The search covers 11 crystals of space group Fm-3m. The goal is a density of 11.37 g/cm³, within 0.30 g/cm³. One by one, candidates get a PBEsol calculation in VASP.

For each candidate, the table shows its known mean atomic mass.

```
candidate  mean atomic mass (u)
AgPt7                     184.2
NaTiTa2O6                  52.9
BaSrTi2O6                  41.7
CaPbF6                     45.2
ScPb2BiS6                  86.1
LuNbPb2O6                  77.8
K2InAgF6                   41.5
Zn2Ni6C                    55.0
K2YAuCl6                   57.7
ScB12                      13.4
Ni7Sb                      66.6
```

The choice follows a trend seen in earlier results for crystals of space group Fm-3m. In these crystals, the density mostly rises with the mean atomic mass. A higher mean atomic mass usually means a higher density.

CaPbF6 comes first. It gives 3.74 g/cm³. That falls short. Next is ScPb2BiS6, whose mean atomic mass is higher at 86.1 u. The calculation yields 5.72 g/cm³. The result is below the target. We turn to a crystal with a higher mean atomic mass: AgPt7, at 184.2 u. Its result is 20.24 g/cm³. The search has not found the crystal it was after. Its mean atomic mass should be between 86.1 u and 184.2 u, judging by the results so far and by the rule that steered the search. None of the candidates not yet tried lies there. The nearest result was for ScPb2BiS6, at 5.72 g/cm³.